Among 14 crystals of three elements, which one has a minimum direct gap of 3.50 eV, within 0.08 eV? We calculate the minimum direct gap one candidate at a time with PBE+D3(BJ) in VASP.

Earlier calculations provide the formation energy for all of the candidates, collected in this table:

\begin{tabular}{lrr}
\hline
candidate & structure & formation energy (eV/atom) \\
\hline
Zn2IN & P3m1 & -0.041 \\
PbSb2O6 & R3 & -1.241 \\
GaInTe2 & P-6m2 & -0.272 \\
TiSnS4 & P-3m1 & -0.931 \\
TiSn3S8 & P-3m1 & -0.723 \\
CaCdI4 & P2/m & -1.394 \\
CaMg2I6 & C2/m & -1.553 \\
Ga8SeS7 & P3m1 & -0.697 \\
W2SeS3 & P2\_1/m & -0.845 \\
AlGaO3 & R3m & -2.343 \\
SiPI & Ima2 & 0.019 \\
WMoTe4 & C2/m & -0.170 \\
Hf2SnSe6 & P-3m1 & -1.009 \\
Si4GeC7 & P-6 & 0.413 \\
\hline
\end{tabular}

So, going by earlier results for crystals of three elements, a higher formation energy mostly means a smaller minimum direct gap, and that is how the candidate is chosen. The first calculation is for Ga8SeS7, and the result is 1.52 eV. Since that is too low, CaMg2I6, with a lower formation energy of -1.553 eV/atom, is next. Result: 3.46 eV. With that result, close to 3.50 eV, this crystal is the one the search was looking for.